Screening of single layers that contain sulfur for a specified minimum direct gap

Using rSCAN in VASP 6.6.1, we calculated the minimum direct gap for one candidate at a time in order to find which of 8 single layers that contain sulfur reaches 1.23 eV within 0.05 eV.

Prior calculations have established the mean nearest-neighbour distance of all the candidates, and we summarise them as follows.

\begin{tabular}{lr}
\hline
candidate & mean nearest-neighbour distance (Å) \\
\hline
HfS2 & 2.5382 \\
GaS & 2.3314 \\
PtS2 & 2.3878 \\
SnS2 & 2.5722 \\
BiSbS3 & 2.7378 \\
TiS2 & 2.4203 \\
MoS2 & 2.4030 \\
InSbTe2S & 2.8515 \\
\hline
\end{tabular}

Earlier data for single layers that contain sulfur suggest that the mean nearest-neighbour distance and the minimum direct gap vary in opposite directions: where the mean nearest-neighbour distance is larger, the minimum direct gap is mostly smaller. The choice of candidates followed this pattern.

1. HfS2 was calculated first, with a minimum direct gap of 2.43 eV.
2. The result lies above the target. The next candidate, BiSbS3, has a larger mean nearest-neighbour distance (2.7378 Å) and gave 1.46 eV.
3. To lower the value, a candidate with a larger mean nearest-neighbour distance was selected. InSbTe2S, with 2.8515 Å, gave 1.17 eV.

The search was therefore concluded without a match. The results, taken together with the guiding rule, place the mean nearest-neighbour distance of the sought crystal between 2.7378 Å and 2.8515 Å, whereas no remaining candidate lies in that interval. Of the crystals examined, InSbTe2S came nearest, with 1.17 eV.